The heat capacity at 300 K of BeRh (CsCl type) depends on the share of Be replaced by Al, and PBEsol runs in VASP are used to find where it reaches 22.73 J/(K·mol of atoms), within 0.08 J/(K·mol of atoms). Only the settings 0, 33.3, 66.7 and 100 % are supported for runs.

At 66.7 %, the first run yields 22.14 J/(K·mol of atoms). Too low, but a single run cannot show which way to move. The second run, at 0 %, yields 21.18 J/(K·mol of atoms). The direction was wrong. A run at 100 %, on the opposite side, gives 22.72 J/(K·mol of atoms). The result matches the target 22.73 J/(K·mol of atoms) within the tolerance, so no further runs are needed.